Using VASP 6.6.1 and r2SCAN, we search for the biaxial strain in its plane at which GaSe (single layer) reaches a mean nearest-neighbour distance of 2.4466 Å within 0.0010 Å. Calculations are available only at the following settings: -2, -1, 0, +1 and +2 %.

At 0 %, the first result is 2.4506 Å. Physics tells us that stretching a crystal usually moves its atoms apart. With the current value too high, the search moves to -2 %, which gives 2.4394 Å. Fitting a straight line to the last two results puts the target at roughly -0.7 %. Running at -1 %, the nearest setting, gives 2.4465 Å. That value lies close enough to the target of 2.4466 Å, and the search stops after three runs.